Searching among crystals that contain scandium for a chosen formation energy

The question is which of 16 crystals that contain scandium has a formation energy within 0.07 eV/atom of -1.41 eV/atom. Calculations with PBE in Quantum ESPRESSO are made for one candidate after another.

The table below lists the mean nearest-neighbour distance for each candidate. The values come from earlier calculations.

| candidate | structure | mean nearest-neighbour distance (Å) |
|---|---|---|
| ScAlInN3 | I4mm | 2.089 |
| ScAl5N6 | R3 | 1.919 |
| Sc2AlN3 | P-3m1 | 2.173 |
| Sc5CoSb3 | P6_3/mcm | 2.787 |
| ScTaPd2Ge2 | R3m | 2.595 |
| ScBiO3 | R3c | 2.115 |
| Sc2CoSiN4 | P-6m2 | 1.939 |
| ScInPN | P3m1 | 2.283 |
| ScGeSbTe2Se2 | I-4m2 | 2.837 |
| Sc2ZnSe4 | spinel | 2.555 |
| ScGaN2 | P-4m2 | 2.027 |
| ScGaBi2O6 | R3 | 2.071 |
| ScGa3 | Cu3Au type | 2.912 |
| SrSc2HfO6 | P4/mmm | 2.141 |
| ScInGe2O7 | C2 | 1.832 |
| ScAuGe | half-Heusler | 2.722 |

Within crystals that contain scandium, earlier results show a trend. Those whose mean nearest-neighbour distance is larger mostly have a formation energy that is higher. This trend guides which candidate is taken next.

The first candidate, ScInPN, gives -0.65 eV/atom.

Since the result is too high, ScAl5N6 is chosen next for its smaller mean nearest-neighbour distance of 1.919 Å. It yields -1.40 eV/atom.

The result meets the target of -1.41 eV/atom within the tolerance. This crystal is the one sought, and the search ends after two runs.